Searching crystals of space group P4/mmm for a target elastic constant C11

The aim is to find a crystal among 10 crystals of space group P4/mmm whose elastic constant C11 is 54.6 GPa, accurate to 7.0 GPa. Candidates are run one at a time with SevenNet-0 in SevenNet. The table below lists the volume per atom for each candidate, taken from earlier calculations.

```
candidate	volume per atom (Å³)
CdCo2Si	12.992
LuAl2BiO6	10.411
BaNb2PbO6	14.073
Rb2Sn2O5	16.964
In2TeSe	28.794
ZrSnPb2O6	14.477
Al2RhRu	13.579
Hf2CN	12.099
VRuSi4	14.835
KSrNb2O6	13.475
```

For crystals of space group P4/mmm, previous results suggest that the elastic constant C11 is usually lower when the volume per atom is larger. This steers the search.

For Rb2Sn2O5, the first candidate, the calculated elastic constant C11 is 149.5 GPa. This is above the target, so we move to a crystal with a larger volume per atom, namely In2TeSe (28.794 Å³), which gives 57.8 GPa. This is the crystal in question, found after two runs.